For Cd4As2S (P3m1), the aim is to find the thickness of a film with (11-20) faces at which the ionisation energy comes to 5.268 eV within 0.020 eV. Calculations with r2SCAN, carried out in the unnamed code, settle the matter. It should be said that the structures were not relaxed in these calculations but had been relaxed beforehand with PBEsol. Runs are possible at no settings other than 4.4, 6.7, 8.9 and 11.1 Å, so the question can be answered only to within the spacing of this set.

The first run, at 6.7 Å, gives 5.345 eV. The value so far lies above the target, but one run alone does not reveal the direction in which to move, so a second is made at 11.1 Å, giving 5.089 eV. With the target bracketed by the runs at 6.7 Å and 11.1 Å, the next setting is 8.9 Å, lying between them. It yields 5.276 eV. This lies within the tolerance, and the search ends here.